### Matching a target longitudinal speed of sound among crystals that contain zinc

The question was which of 14 crystals that contain zinc had a longitudinal speed of sound of 4.350 km/s, within 0.100 km/s. The longitudinal speed of sound was calculated for one candidate at a time with PBE in VASP 6.6.1.

The following table lists the volume per atom of every candidate, as obtained in earlier calculations.

| candidate | volume per atom (Å³) |
|---|---|
| ZnCdHgS3 (P3m1) | 24.3 |
| Zn2Cd2HgS5 (R3m) | 23.8 |
| Zn3HgS4 (P3m1) | 21.8 |
| MgZnSe2 (P6_3mc) | 25.3 |
| Zn4S3O (P-43m) | 18.0 |
| RbKZn2F6 (Fm-3m) | 14.4 |
| Mg5ZnSe6 (Cmmm) | 20.6 |
| MgZnSe2 (P4/mmm) | 20.1 |
| Zn2TeS (R3m) | 24.7 |
| ZnHgTeSe (P3m1) | 30.1 |
| ZnCd3TeSe3 (R3m) | 29.7 |
| Zn3CdTe2Se2 (Cmm2) | 28.0 |
| MgZn5O6 (Cm) | 12.4 |
| Mg2ZnCdO4 (Pm) | 13.4 |

In earlier results for crystals that contain zinc, those with a larger volume per atom tended to have a lower longitudinal speed of sound. Candidates were chosen with this in mind.

The first candidate was ZnHgTeSe, whose longitudinal speed of sound came out as 3.167 km/s. To raise the value, Zn3HgS4 was calculated next, its volume per atom being 21.8 Å³ and thus smaller. The result was 4.420 km/s. The search ended here, since this was the crystal that had been sought.